Finding a crystal with the wanted minimum direct gap among films that contain aluminium

We look for a crystal with a minimum direct gap of 0.779 eV, give or take 0.040 eV, among 8 films that contain aluminium. The minimum direct gap is computed for one candidate after another, with PBE in GPAW.

We already have the mean nearest-neighbour distance for all candidates from earlier calculations. Here they are:

| candidate | crystal structure | film | mean nearest-neighbour distance (Å) |
|---|---|---|---|
| BaAl2Si2(010) | Pnma | 8.5 Å | 2.6365 |
| ScAl3O6(10-10) | P-3m1 | 10.9 Å | 1.8794 |
| AlP(110) | zinc blende | 15.5 Å | 2.3657 |
| AlGaInAs3(010) | Imm2 | 6.2 Å | 2.5247 |
| Al2GaAsP2(010) | Imm2 | 5.9 Å | 2.3847 |
| AlGaSbAs(11-20) | P3m1 | 8.5 Å | 2.5191 |
| AlGa3Bi2As2(010) | Cm | 8.6 Å | 2.5588 |
| AlB2N3(010) | Cm | 4.0 Å | 1.5488 |

Among films that contain aluminium, a larger mean nearest-neighbour distance has mostly gone with a smaller minimum direct gap in earlier results. We use that to guide the choice.

First up is AlGaInAs3(010), with a minimum direct gap of 0.854 eV. The result is too high, so the next mean nearest-neighbour distance should be larger. AlGa3Bi2As2(010) has 2.5588 Å. It gives 0.759 eV. With that, the crystal we were after is found, after two runs.